The aim is to find the biaxial strain in the (001) plane at which the mean nearest-neighbour distance of Al3Ga3In2N8 (Pm) reaches 1.9185 Å, within 0.0010 Å. Calculations with PBEsol in VASP are used to answer this. The choice is limited to -3, -2, -1 and 0 %, because runs were possible only at these settings.

At 0 %, the first calculation gives 1.9328 Å.

Up to this point the value was too high. It is known that stretching a crystal usually moves its atoms apart, so the search moved to −2 % and obtained 1.9209 Å.

This moved toward the target without reaching it, so we go further to −3 %, which gives 1.9147 Å.

The neighbouring settings −3 % and −2 % gave results on either side of 1.9185 Å, but neither came within the tolerance. The closer of the two was −2 %, with 1.9209 Å. A straight line between the two results reaches 1.9185 Å at about −2.4 %.

The following table gives every run from this section in the order of calculation.

| strain (%) | mean nearest-neighbour distance (Å) |
|---|---|
| 0 | 1.9328 |
| −2 | 1.9209 |
| −3 | 1.9147 |